# MoS2 (P6_3/mmc): biaxial strain in the (0001) plane needed for a given minimum direct gap

MoS2 (P6_3/mmc), minimum direct gap. Want 3.0 eV, within 0.1 eV. Will scan biaxial strain in the (0001) plane. PBE0 calculations in Quantum ESPRESSO 7.5. Structures were relaxed beforehand with a different method, PBE+D3(BJ). We can compute at 0, +1.2, +2.4 and +3.6 % and at no other settings.

Initial setting +3.6 %. Got 2.5 eV. Too low at the first run, which sat at the edge of the settings. So we can only go one way. The next run uses +2.4 %. Result: 2.7 eV. Step helped, but too small. Continued to +1.2 %. Value: 2.8 eV. Right direction, not far enough. Next: 0 %. It gives 3.0 eV. Close enough to 3.0 eV. Search done after four runs.

The runs above, listed in order:

| strain (%) | minimum direct gap (eV) |
|---|---|
| 3.6 | 2.5 |
| 2.4 | 2.7 |
| 1.2 | 2.8 |
| 0 | 3.0 |